### Finding a crystal with a given work function among films with (111) faces that contain rhodium

The task is to find, among 9 films with (111) faces that contain rhodium, a crystal whose work function is 5.330 eV within 0.030 eV. We use PBEsol in Quantum ESPRESSO 7.5 and calculate one candidate after the other. The table below lists the mean nearest-neighbour distance for each candidate, taken from earlier calculations.

| candidate | crystal structure | film | mean nearest-neighbour distance (Å) |
|---|---|---|---|
| Co2Rh3(111) | – | 11 Å, Co at the surface | 2.540 |
| Rh2Ir3(111) | – | 11 Å, Rh at the surface | 2.668 |
| Pt2Rh3(111) | – | 11 Å, Pt at the surface | 2.652 |
| Cu2Rh3(111) | – | 11 Å, Cu at the surface | 2.600 |
| Au2Rh3(111) | – | 11 Å, Au at the surface | 2.652 |
| Rh3Ir2(111) | – | 11 Å, Ir at the surface | 2.657 |
| Ni2Rh3(111) | – | 11 Å, Ni at the surface | 2.552 |
| Rh(111) | fcc | 10.9 Å | 2.649 |
| Rh2Ru3(111) | – | 11 Å, Rh at the surface | 2.632 |

We pick candidates with one trend in mind. In earlier results for films with (111) faces that contain rhodium, a larger mean nearest-neighbour distance mostly came with a larger work function.

1. The first candidate is Rh2Ru3(111), and its work function comes out as 5.067 eV.
2. Since we are below the target, we move to a larger mean nearest-neighbour distance and try Rh3Ir2(111), with a mean nearest-neighbour distance of 2.657 Å. This gives 5.636 eV.
3. The last two results, joined by a straight line, point to a mean nearest-neighbour distance of about 2.644 Å. Among those left, Rh(111) is closest at 2.649 Å. It gives 5.312 eV.

The calculation for Rh(111) gives 5.312 eV, which meets the target. We needed three runs.